Finding the share of In replaced by Zn at which In4Se3S (Pm-3m) has a given lattice parameter a

Exercise: at which share of In replaced by Zn does the lattice parameter a of In4Se3S (Pm-3m) reach 5.37 Å, within 0.03 Å? We answer this with calculations using PBEsol in VASP. The allowed settings are 0, 25, 50, 75 and 100 %. We cannot run a calculation at any other setting.

First, a run at 0 %. This gives 5.77 Å. The first run used a setting at one end of the range, and its value is too high. Only settings on one side remain. The next run uses 50 %. It gives 5.49 Å. The last two runs define a straight line. On it, the target lies at roughly 71 %. The closest setting we can use is 75 %, which gives 5.36 Å. This value is close enough to the target of 5.37 Å. The search stops here.

The table below lists all runs described above, in the order in which they were made.

<table>
<tr><th>share replaced (%)</th><th>a (Å)</th></tr>
<tr><td>0</td><td>5.77</td></tr>
<tr><td>50</td><td>5.49</td></tr>
<tr><td>75</td><td>5.36</td></tr>
</table>